Finding a crystal with a set formation energy among crystals that contain molybdenum

We search 12 crystals that contain molybdenum for a formation energy of −0.69 eV/atom, within 0.07 eV/atom, running PBE in VASP 6.6.1 for one candidate at a time.

For each candidate, the mean nearest-neighbour distance from earlier calculations is listed here.

| candidate | structure | mean nearest-neighbour distance (Å) |
|---|---|---|
| Na2MoSe4 | P-62m | 2.6658 |
| HfTaMo2Si4 | Pmmm | 2.5937 |
| AlCo6Mo | P4/mmm | 2.5041 |
| HfMo2 | cubic Laves | 2.8296 |
| W3Mo5N8 | P3m1 | 2.1622 |
| Li3InMo2As2O14 | P-1 | 1.8054 |
| TaNbMo2P4 | Imm2 | 2.4853 |
| Ta3CrMo2N6 | C2/m | 2.1624 |
| Ti2NbMoSi8 | C222 | 2.5316 |
| Li2HfMoO6 | C2 | 1.9685 |
| RuMoN2 | P-3m1 | 2.1635 |
| Zr2TaMoC4 | C2/m | 2.2521 |

For crystals that contain molybdenum, earlier results show that the formation energy is mostly higher where the mean nearest-neighbour distance is larger. We let this guide the search.

1. The calculation for AlCo6Mo, our first candidate, gives a formation energy of −0.12 eV/atom.
2. That result is too high, so a crystal with a smaller mean nearest-neighbour distance comes next: Zr2TaMoC4, whose mean nearest-neighbour distance is 2.2521 Å. It gives −0.65 eV/atom.

This is the crystal we were looking for, so the search ends here.